Finding the share of Ge replaced by Si that gives ZrGe2 (Cmcm) a target lattice parameter a

Using VASP 6.6.1 at the PBEsol level, we searched for the share of Ge replaced by Si giving ZrGe2 (Cmcm) a lattice parameter a of 3.7105 Å, within 0.0060 Å. Only 0, 25, 62.5, 75 and 100 % can be used as settings for the runs.

The run at 100 % comes out at 3.6750 Å. Starting from an extreme setting gave a value below the target. That leaves only the settings on one side, and 62.5 % comes next, at 3.7208 Å. The last two points, joined by a straight line, meet the target at about 71 %. We used 75 %, the nearest setting, which gives 3.7066 Å. This is close enough to 3.7105 Å, and the search ends after three runs.